### Tuning the density of states near the Fermi level of TaSi2 (P6_222) by thickness of a film with (0001) faces

At what thickness of a film with (0001) faces is the density of states near the Fermi level of TaSi2 (P6_222) equal to 0.77 states/eV per atom, within 0.01 states/eV per atom? We answer with PBEsol runs in Quantum ESPRESSO. The search is restricted to 6.6, 8.7, 10.9 and 13.1 Å, since no other settings can be run.

Start at 10.9 Å: the result is 0.71 states/eV per atom.
This is too low, and one run cannot show which way to go, so a second run is made at 6.6 Å. It gives 0.84 states/eV per atom.
Between 6.6 Å and 10.9 Å the result crosses the target, so the next setting is 8.7 Å. It gives 0.76 states/eV per atom.
The result meets the target 0.77 states/eV per atom within the tolerance, so no further run is needed.